Finding the biaxial strain in the (010) plane that gives Cu2GeSe3 (Imm2) a set strain normal to the plane

At which biaxial strain in the (010) plane does the strain normal to the plane of Cu2GeSe3 (Imm2) come to -0.396 %? We accept results within 0.070 %. The calculations use HSE12s in the unnamed plane-wave code. The runs are limited to -1, -0.5, +0.5 and +1 %.

The first result, at -1 %, is 0.711 %. The result was too high, so the setting had to change. From physics, a crystal that is stretched in a plane usually gets thinner across it. This points to +0.5 %, which gave -0.354 %. So the target of -0.396 % is met within the tolerance. It took two runs.